At which biaxial strain in the (0001) plane does the in-plane stress of SiC (R3m) reach -9.2 GPa, within 0.9 GPa? Calculations with PET-MAD-S 1.6 in UPET are used to answer this question. Within this study, a crystal can be computed at -1.6, -0.8, +0.8 and +1.6 % only.

At +0.8 %, the starting point, the calculation returns 4.3 GPa. It is well established that more stretching needs more tensile stress. As the current result was too high, the setting -0.8 % was the sensible next choice, and it returned -4.5 GPa.

A straight line through the last two runs reaches the target at about -1.65 %. The nearest available setting is -1.6 %, which gives -9.3 GPa. This meets the target within the tolerance, and three runs were needed in all.